Setting the pressure to match a wanted basal-plane lattice thermal conductivity at 300 K for SiO2 (P3_221)

At what pressure does SiO2 (P3_221) reach a basal-plane lattice thermal conductivity at 300 K of 9.19 W/(m K), to within 0.30 W/(m K)? To find out, we run PBEsol calculations in VASP at several settings. Calculations are possible at 0, 4, 8 and 12 GPa, and at no other settings.

Our first setting is 0 GPa, which gives 4.14 W/(m K). With the first run at the end of the range already too low, every remaining candidate lies on one side. The workflow picks 4 GPa and obtains 6.98 W/(m K). Going by a straight line through the two latest results, the target should be at roughly 7.1 GPa. So we take 8 GPa, the nearest available, and obtain 8.35 W/(m K). A straight line through the last two runs reaches the target at about 10.5 GPa. The nearest available setting is 12 GPa, which gives 9.28 W/(m K). At 12 GPa we reach 9.28 W/(m K), so the target is met. In all, four runs were needed.